**Search among crystals that contain scandium for a crystal with the wanted Young's modulus**

Candidates come from a set of 9 crystals that contain scandium, and MACE-MPA-0 calculations in MACE give the Young's modulus of each in turn until one reaches 139.2 GPa, within 9.0 GPa.

The following table lists the volume per atom for each candidate, taken from earlier calculations.

```
candidate     structure  volume per atom (Å³)
ScAl2GaSe6           R3                  22.0
Sc4CN3            Pm-3m                  12.0
LaSc3O6              R3                  13.0
Sc4GaN5            R-3m                  11.1
Sc3Hf3FeTe2        Amm2                  21.5
Y2ScIn2N5          Immm                  13.4
Mg2Sc2AlGaO8         Pm                  11.3
ScAlIn4N6            Cm                  14.8
SrSc2SnO6            R3                  13.4
```

The search draws on earlier results for crystals that contain scandium, which show that a larger volume per atom mostly comes with a lower Young's modulus. A calculation on Mg2Sc2AlGaO8 opens the search and returns 182.8 GPa. This is too high, so the next candidate has a larger volume per atom: Y2ScIn2N5, at 13.4 Å³. It gives 251.5 GPa. The result for Y2ScIn2N5 moves away from the target, against the rule of thumb, so the volume per atom does not decide the outcome alone. The search continues. To bring the result down toward the target, we choose a larger volume per atom: Sc3Hf3FeTe2 with 21.5 Å³, giving 94.6 GPa. Too low, so we turn to ScAlIn4N6, whose volume per atom of 14.8 Å³ is smaller. It gives 140.1 GPa. This crystal is the one the search looks for, so the search ends here.